We are looking for a crystal with a longitudinal speed of sound of 5.5 km/s, within 0.1 km/s, among 10 crystals that contain ruthenium. The longitudinal speed of sound of each candidate is calculated with PET-OMat-S in UPET 0.3.1, one by one.

The mean atomic mass of every candidate is already known:

```
candidate,mean atomic mass (u)
HfTaRu4Si4 (P4/mmm),88
NiRu2Mo (P-6m2),89
TiNbCoRu (P4mm),75
NbRu3 (Cu3Au type),99
CoNiRuSi6 (I4mm),43
Nb3Al7Ru2 (Fmmm),56
TaCo2Ru (P4/mmm),100
Co3RuSi8 (Cmmm),42
Ni2PdRuGe4 (Pm),77
FeRu2Sn3 (Imma),102
```

Past results for crystals that contain ruthenium point the way, since a higher mean atomic mass in these crystals has mostly come with a lower longitudinal speed of sound.

The first candidate is NiRu2Mo, with a longitudinal speed of sound of 5.9 km/s.

The result is above the target, so we turn to a crystal with a higher mean atomic mass, namely FeRu2Sn3 (102 u), which gives 4.9 km/s.

On a straight line through the last two results, the target falls at a mean atomic mass of about 94 u. So we try NbRu3, the closest one left at 99 u, and get 6.0 km/s.

The value lies above the target. A crystal with a higher mean atomic mass should help, so TaCo2Ru (100 u) is next, giving 5.6 km/s.

This crystal fits the target of 5.5 km/s, and the search ends here.